The task is to find which of 15 crystals of space group F-43m has a maximum zone-centre phonon frequency without LO shift of 809 cm⁻¹, within 70 cm⁻¹. We shall calculate the maximum zone-centre phonon frequency without LO shift with SevenNet-0 in SevenNet, taking one candidate after another.

Here is the volume per atom of each candidate, as found in earlier calculations.

```
candidate   volume per atom (Å³)
MgFePbH6                     8.9
CaMgFeH6                     8.6
LaTiRuSnO6                  12.4
LiEuHfWO6                   13.3
TiCu2Au                     14.6
ScTiCo4                     12.8
TaTeS                       24.8
TiNbCo4                     12.5
Zn2GaPt                     15.3
ZrSiO4                      24.0
ScHfCo4                     13.4
GaAg2Pt                     16.5
ScZrCo4                     13.6
SrLaTiAlO6                  11.6
MgPt4Sn                     18.0
```

For crystals of space group F-43m, earlier results suggest that the maximum zone-centre phonon frequency without LO shift is mostly lower where the volume per atom is larger. This is our guide in choosing the next candidate. First, ScHfCo4: the calculation gives 313 cm⁻¹. Since the value is too low, we look for a smaller volume per atom. MgFePbH6 has 8.9 Å³, and its result is 1902 cm⁻¹. Too high. Following the rule of thumb, we move to a larger volume per atom and try LiEuHfWO6 (13.3 Å³), which gives 855 cm⁻¹. This is within the tolerance, so this crystal is the one we were looking for.